To determine the biaxial strain in the (001) plane at which SnSb (rock salt) attains a Fermi velocity of 13.080 ×10⁵ m/s, within 0.040 ×10⁵ m/s, a series of PBE+D3(BJ) calculations was carried out in CP2K 2026.2. Only the settings 0, +0.8, +1.6 and +2.4 % can be examined, as the runs are restricted to these values.

The first calculation, at 0 %, gives 13.540 ×10⁵ m/s.

With the first run placed at one end of the range of settings and its result too high, the remaining candidates all lay on one side, and the following run, at +1.6 %, gave 13.074 ×10⁵ m/s.

This lies within the tolerance, and the search ended there.